The task is to find a crystal among 10 films that contain oxygen whose electron affinity is 3.961 eV. A deviation of 0.100 eV is allowed. We calculate one candidate after another with PBEsol in SIESTA. Structure relaxation was done separately, with PBE.

Previous calculations provide the band gap for all candidates. They are listed in the following table.

<table>
<tr><th>candidate</th><th>crystal structure</th><th>film</th><th>band gap (eV)</th></tr>
<tr><td>Y2HfO5(001)</td><td>Cmcm</td><td>16.3 Å</td><td>3.6</td></tr>
<tr><td>Sc2TiSiO7(010)</td><td>Cm</td><td>4.4 Å</td><td>3.1</td></tr>
<tr><td>Sc2Si2O7(110)</td><td>C2/m</td><td>10.3 Å</td><td>4.0</td></tr>
<tr><td>Al2Ga2SiO8(001)</td><td>C2/m</td><td>22.5 Å</td><td>1.6</td></tr>
<tr><td>KLaHf2O6(100)</td><td>Imm2</td><td>5.9 Å</td><td>3.6</td></tr>
<tr><td>ScTaO4(001)</td><td>P2/c</td><td>10.3 Å</td><td>3.2</td></tr>
<tr><td>SiO2(100)</td><td>Pna2_1</td><td>10.3 Å</td><td>2.2</td></tr>
<tr><td>MgWO4(001)</td><td>P2/c</td><td>10.0 Å</td><td>3.4</td></tr>
<tr><td>MgTiO3(11-20)</td><td>R-3</td><td>7.6 Å</td><td>2.7</td></tr>
<tr><td>GeSnO4(010)</td><td>P2_1/c</td><td>7.0 Å</td><td>1.5</td></tr>
</table>

Earlier results for films that contain oxygen show a trend. Those with a larger band gap mostly have a smaller electron affinity. We use this to choose the next candidate.

First comes KLaHf2O6(100). The calculated electron affinity is 1.564 eV.

The result is below the target. The next candidate should have a smaller band gap. We take SiO2(100), whose band gap is 2.2 eV. It gives 4.832 eV.

A straight line through the last two results puts the target at a band gap of about 2.6 eV. Of the remaining candidates, MgTiO3(11-20) comes nearest, with 2.7 eV. It gives 3.918 eV.

The result is close enough to the target. This crystal is the answer.